### The formation energy of crystals that contain carbon and a search for a chosen value

My aim was to find a crystal among 9 crystals that contain carbon with a formation energy of -0.8900 eV/atom, allowing a deviation of 0.0400 eV/atom. Each candidate was calculated separately with HSE06 in VASP 6.6.1. The table below lists the volume per atom of each candidate, taken from earlier calculations.

| candidate | structure | volume per atom (Å³) |
|---|---|---|
| Al4SeCN2 | I-42m | 13.082 |
| ZnPCN | Fdd2 | 18.632 |
| ZnP2C | I-42d | 24.867 |
| Al4CSN2 | I-42m | 12.552 |
| CdCN2 | R-3m | 13.422 |
| Ca7MgC16 | Fmmm | 16.751 |
| ZnCN2 | R-3m | 10.810 |
| AlSiCN | P3m1 | 10.332 |
| Ca5Mg3C16 | Fmmm | 15.676 |

For crystals that contain carbon, earlier results suggest that the formation energy is mostly higher when the volume per atom is larger. I used this rule to pick candidates. I started with CdCN2, which gave 0.0524 eV/atom. Since the result was above the target, I moved to a smaller volume per atom and tried AlSiCN (10.332 Å³), which gave -0.9015 eV/atom. That meets the target of -0.8900 eV/atom within the tolerance, so this is the crystal I wanted, found after two runs.